Search over the thickness of a film with (11-20) faces for a target band gap of Al2AsP (R3m)

For Al2AsP (R3m), the thickness of a film with (11-20) faces was varied to bring the band gap to 0.900 eV, within 0.030 eV. Each run was a PBEsol calculation in GPAW. The only settings at which runs could be carried out were 5.9, 9.9, 13.8 and 17.7 Å.

The first run, at 9.9 Å, gave 0.769 eV. The value was below the target. Since one run could not show the direction, a second run was made at 13.8 Å, which gave 0.804 eV. The last step had not gone far enough, although the direction was correct. The next run, at 17.7 Å, gave 0.897 eV. The result was within the tolerance, and the search ended here after three runs.